The workflow calculates the longitudinal speed of sound of 10 crystals of space group F-43m, one at a time. It stops when a result lies within 0.1 km/s of 6.6 km/s. The calculations use MACE-MPA-0 in MACE.

Earlier calculations provide the starting data. The table lists the mean nearest-neighbour distance for each candidate.

| candidate | mean nearest-neighbour distance (Å) |
|---|---|
| Cr2AlCo | 2.49 |
| BaSrZrRuO6 | 2.20 |
| BaNaCePO6 | 2.02 |
| TiAlNi4 | 2.49 |
| Al4CoCuO8 | 1.94 |
| ZnCr4FeS8 | 2.35 |
| Nb2AlCo | 2.72 |
| Ni4CuAgTe8 | 2.60 |
| CsRbAgAsCl6 | 2.79 |
| Be4TeS7 | 2.13 |

For crystals of space group F-43m, earlier results show a trend. Where the mean nearest-neighbour distance is larger, the longitudinal speed of sound is mostly lower. The choice of candidates follows this trend.

Al4CoCuO8 is calculated first. It gives 8.0 km/s.

The result lies above the target. The search moves to a larger mean nearest-neighbour distance. The next candidate is BaSrZrRuO6, with 2.20 Å. It yields 6.6 km/s.

This is the crystal the search was looking for. It was found after two runs.